### Looking through films with (0001) faces that contain oxygen for a set value of electron affinity

Which of these 10 films with (0001) faces that contain oxygen comes to an electron affinity of 4.3 eV within 0.2 eV? Candidates are taken one at a time, with LDA calculations in GPAW. Values of band gap already calculated for the candidates:

```
candidate         crystal structure                     film  band gap (eV)
Al2O3(0001)                    R-3c                   10.8 Å           4.76
MgCd2Sn3O9(0001)                  –  15 Å, Mg at the surface           1.68
CdSnO3(0001)                      –  15 Å, Cd at the surface           1.52
ZnCd2Sn3O9(0001)                  –  15 Å, Zn at the surface           1.58
LuOF(0001)                     R-3m                   12.4 Å           4.57
Ga2O3(0001)                    R-3c                    4.5 Å           2.28
MgSnO3(0001)                    R-3                   18.6 Å           3.01
In2O3(0001)                    R-3c                    7.2 Å           1.65
GeO2(0001)                   P3_221                    5.6 Å           2.12
SrCd2Sn3O9(0001)                  –  15 Å, Sr at the surface           1.69
```

Earlier results for films with (0001) faces that contain oxygen show that those with a larger band gap mostly have a smaller electron affinity, which guides the choice here. We begin with In2O3(0001). Its electron affinity is calculated as 5.2 eV. As the result is above the target, the next candidate should have a larger band gap. Ga2O3(0001), at 2.28 eV, comes out at 4.2 eV. This is the crystal we were looking for, so the search stops here.